## Search for the isotropic strain at which ZrS2 (CdI2 type) reaches a target band gap

The band gap of ZrS2 (CdI2 type) is to reach 0.54 eV, within 0.02 eV, by choice of the isotropic strain. Runs use PBE+D3(BJ) in the unnamed plane-wave code. The available settings are limited to -2.39, -0.76, -0.27 and 0 %.

First run at 0 %: 0.66 eV.

Run one, at the limit of the range, gave too high a value, which leaves the settings on one side. Of these, -0.76 % is next and yields 0.55 eV.

This meets the target within the tolerance. The search ends after two runs.